The question here is which of 10 crystals of space group Pbca has a density of 6.0 g/cm³, within 0.2 g/cm³. We calculate the density for one candidate at a time, using PET-OMAD-S in UPET. Each candidate's mean atomic mass is already available and is shown in the table.

| candidate | mean atomic mass (u) |
|---|---|
| GeO2 | 34.88 |
| WO2 | 71.95 |
| NbO2 | 41.63 |
| AuSn2 | 144.80 |
| CdAs | 93.67 |
| PdS2 | 56.85 |
| TiO2 | 26.62 |
| HfO2 | 70.16 |
| ZnBi | 137.18 |
| ZnSb | 93.57 |

For crystals of space group Pbca, earlier calculations show that the density is mostly higher where the mean atomic mass is higher. We made use of this trend when choosing candidates.

Our first candidate, ZnSb, gives a density of 6.5 g/cm³. Since the value is too high, the next choice is WO2, with a lower mean atomic mass of 71.95 u. Its result is 10.9 g/cm³. WO2 did not behave as the rule of thumb predicts, so the mean atomic mass is not all that counts. The search continues from here. To bring the value down, we take TiO2, which has a lower mean atomic mass (26.62 u). This gives 4.2 g/cm³. A straight-line estimate through the latest two results gives a mean atomic mass of about 38.80 u. Of the candidates not yet calculated, NbO2 lies nearest, at 41.63 u, and yields 6.0 g/cm³. This crystal is the one the search was after. Finding it took four runs in total.